The task is to find, among 12 crystals that contain oxygen, one with a density of states near the Fermi level within 0.02 states/eV per atom of 0.67 states/eV per atom. Each candidate requires a separate BEEF-vdW calculation in VASP. The mean nearest-neighbour distance of each candidate is known from earlier calculations and is listed below.

| candidate | mean nearest-neighbour distance (Å) |
|---|---|
| NbPb2O4 (I4/mmm) | 2.1736 |
| Ti4C3O (R-3m) | 2.1216 |
| As2SeO2 (I4/mmm) | 2.3279 |
| Y3AlO (Pm-3m) | 2.5644 |
| Hf4C3O (R-3m) | 2.2695 |
| CoPtO2 (R-3m) | 1.9516 |
| Ca3InO (Pm-3m) | 2.6677 |
| Ba3InO (Pm-3m) | 3.0036 |
| Y3GaO (Pm-3m) | 2.5532 |
| Y3InO (Pm-3m) | 2.5984 |
| BaNaZr2O6 (P4/mmm) | 2.2773 |
| RuSiO4 (Cmmm) | 1.8273 |

The choice is guided by earlier results for crystals that contain oxygen, in which a larger mean nearest-neighbour distance was mostly accompanied by a higher density of states near the Fermi level. Y3GaO is calculated first. Its density of states near the Fermi level is 0.60 states/eV per atom. The result falls short of the target. The next candidate has a larger mean nearest-neighbour distance: Ca3InO (2.6677 Å), giving 0.67 states/eV per atom. With this result the crystal matches the target of 0.67 states/eV per atom within the tolerance, and the search stops.